This section describes a search for the pressure that brings the volume per atom of Si7Ge (Cm) to 20.11 Å³, within a tolerance of 0.02 Å³. All runs used PET-MAD-S 1.6 in UPET. The setting can take only the values 0, 0.5, 1, 1.5 and 2 GPa, and no other values were available for the calculations.

The first run, at 0 GPa, gives 20.45 Å³. At this point the value is too high. It is known that pressure lowers the volume per atom. Following this, we chose 0.5 GPa, which gives 20.33 Å³.

A straight line through the last two runs reaches the target at about 1.42 GPa. The nearest available setting is 1.5 GPa, which gives 20.11 Å³. This is within the tolerance, so the search is complete.